Target density: candidates from crystals that contain carbon

Aim: find among 11 crystals that contain carbon one whose density is 2.44 g/cm³, within 0.30 g/cm³. Candidates are run one by one with r2SCAN in VASP.

Each candidate's mean atomic mass is already on hand and is given in the table below.

\begin{tabular}{lr}
\hline
candidate & mean atomic mass (u) \\
\hline
Si4Ge4PbC (R3m) & 62 \\
Nb3CN2 (Immm) & 53 \\
Ta3VC4 (Pm-3m) & 80 \\
NbVC2 (Imma) & 42 \\
Si2GeSnC2 (Imm2) & 45 \\
TiWCN (P2/m) & 64 \\
Si7C (Pm) & 26 \\
ZrHf2C3 (C2/m) & 81 \\
NbWCN (Pmma) & 76 \\
HfSi2Ge2C (Cm) & 65 \\
TaNb3C2N2 (I4/mmm) & 64 \\
\hline
\end{tabular}

As a guide: in earlier results for crystals that contain carbon, a higher mean atomic mass usually came with a higher density.

1. The first candidate is Si2GeSnC2, and its density comes out as 5.07 g/cm³.
2. Above target, hence a candidate with a lower mean atomic mass: Si7C, with 26 u, giving 2.50 g/cm³.

This crystal meets the target of 2.44 g/cm³, so no further candidates need checking.